Finding the share of Pd replaced by Pt that gives Pd (fcc) a chosen Young's modulus

At which share of Pd replaced by Pt does the Young's modulus of Pd (fcc) reach 166 GPa? We allow a tolerance of 3 GPa and find the answer with PBEsol calculations in Quantum ESPRESSO. Before we look for an answer, keep in mind that calculations can only be run at a fixed set of settings, namely 0, 25, 50 and 75 %.

We begin at 0 %. This first run gives 146 GPa. A value that is too low at an extreme setting narrows the search a good deal: only the settings on one side are left. Following this, we move on to 50 %. The calculation gives 196 GPa.

A straight line through the last two runs reaches the target at about 20 %. The nearest setting available is 25 %, and it gives 168 GPa. We have reached 166 GPa within the tolerance, and the search ends here.